Finding the strain along [001] under uniaxial stress at which Ni3PtSi3Ge (Pm) has a desired mean nearest-neighbour distance

This study addressed the strain along [001] under uniaxial stress required for a mean nearest-neighbour distance of 2.337 Å in Ni3PtSi3Ge (Pm), within 0.001 Å. The mean nearest-neighbour distance was calculated with PBE using the unnamed code. Only the settings -3, -1.5, 0, +1.5 and +3 % were available for the calculations.

The starting point was +3 %, with a result of 2.350 Å. The value obtained so far was too high. Since stretching a crystal usually moves its atoms apart, the search moved to 0 %, which gave 2.341 Å. Drawing a straight line through the last two points gave an estimate of about -1.3 %. The nearest available setting was -1.5 %, which gave 2.337 Å. The target of 2.337 Å was thus met within the tolerance, and no further runs were made.